The question is which of 9 crystals that contain silver reaches an elastic constant C12 of 53.44 GPa, with a tolerance of 4.00 GPa. Candidates are calculated individually with LDA in GPAW 26.7.0. The formation energy of each candidate is known from earlier calculations and is listed below.

```
candidate     structure  formation energy (eV/atom)
Ag2Se      antifluorite                        0.06
HfInAg2         Heusler                       −0.13
ScAg3C            Pm-3m                        0.55
AgMo3        Cu3Au type                        0.35
YAg2Sn          Heusler                       −0.44
MgAgSn     half-Heusler                       −0.23
CaAgTeF          P4/nmm                       −1.98
HfAg3C            Pm-3m                        0.87
ScGaAg2         Heusler                       −0.37
```

Earlier results for crystals that contain silver show that those with a higher formation energy mostly have a higher elastic constant C12. This guides the choice of the next candidate. The search starts with ScGaAg2, which gives 115.81 GPa. Above target. Next is CaAgTeF, chosen for its lower formation energy (−1.98 eV/atom), with the result 46.56 GPa. The value falls short of the target, so the search moves to a higher formation energy. YAg2Sn, at −0.44 eV/atom, gives 92.73 GPa. The search ends without a match. Judging from the results so far and the rule guiding the search, the wanted crystal should have a formation energy between −1.98 eV/atom and −0.44 eV/atom, but none of the remaining candidates falls in that range. The closest result was that of CaAgTeF, at 46.56 GPa.